### Which of the crystals of space group Amm2 has the longitudinal speed of sound we want

Among 12 crystals of space group Amm2, which one has a longitudinal speed of sound of 4.967 km/s, within 0.100 km/s? We calculate the longitudinal speed of sound one candidate at a time with PET-OMat-S in UPET 0.3.1.

Here is the mean nearest-neighbour distance for each candidate, taken from earlier calculations:

| candidate | mean nearest-neighbour distance (Å) |
|---|---|
| ThLa2Cd3Ir3 | 2.920 |
| Al4SbAsP2 | 2.447 |
| TaNb4P5 | 2.551 |
| TiNbSi4 | 2.518 |
| Ta2NbCN2 | 2.122 |
| Zr4Ta2NiGe2 | 2.701 |
| Fe6CoPt | 2.488 |
| In4SbAsP2 | 2.642 |
| Ni3Pd2IrSi3 | 2.348 |
| TiNb2CN2 | 2.219 |
| CoPd5Si2Ge | 2.403 |
| Ni2BC | 1.808 |

So, going by earlier results for crystals of space group Amm2, a larger mean nearest-neighbour distance mostly means a lower longitudinal speed of sound, and that is how the candidate is chosen.

1. First up is TaNb4P5, which gives 6.905 km/s.
2. The value lies above the target. A crystal with a larger mean nearest-neighbour distance should help, so ThLa2Cd3Ir3 (2.920 Å) is next, giving 3.462 km/s.
3. A straight line through the last two results puts the target at a mean nearest-neighbour distance of about 2.759 Å. Among the candidates left, Zr4Ta2NiGe2 comes nearest with 2.701 Å, and it gives 4.998 km/s.

That matches the target of 4.967 km/s, so this is the crystal the search was after.